# Search over biaxial strain in the (0001) plane for a chosen mean nearest-neighbour distance of Zn2AsI (R3m)

The aim was to find the biaxial strain in the (0001) plane at which the mean nearest-neighbour distance of Zn2AsI (R3m) reached 2.499 Å, within 0.002 Å. This was determined by calculations with WC in SIESTA. At no setting other than -1, 0, +1 and +2 % was a run possible.

The run at 0 % came first and gave 2.488 Å.

The value so far was too low. Since stretching a crystal usually moves its atoms apart, the next run used +1 %, which gave 2.496 Å.

Since the previous step had not gone far enough, the next run went on to +2 %. It gave 2.505 Å.

+1 % and +2 % were neighbouring settings, and the target of 2.499 Å lay between their results, but neither result was within the tolerance. The closer one came from +1 %, with 2.496 Å. A straight line between the two results reached 2.499 Å at about +1.3 %.